### Mean nearest-neighbour distance of Si3Ge2C (Cm) as a function of biaxial strain in the (010) plane

The aim was to find the biaxial strain in the (010) plane for which the mean nearest-neighbour distance of Si3Ge2C (Cm) equals 2.142 Å within 0.002 Å. All runs used PET-OMat-S in UPET. Calculations are available only at the following settings: -1, 0, +1 and +2 %.

The search started at 0 % with a result of 2.120 Å.

Because stretching a crystal usually moves its atoms apart, a value that is too low indicates on which side the target lies. The next run was therefore made at +2 % and yielded 2.141 Å. This agrees with the target of 2.142 Å within the tolerance, and the search ends after two runs.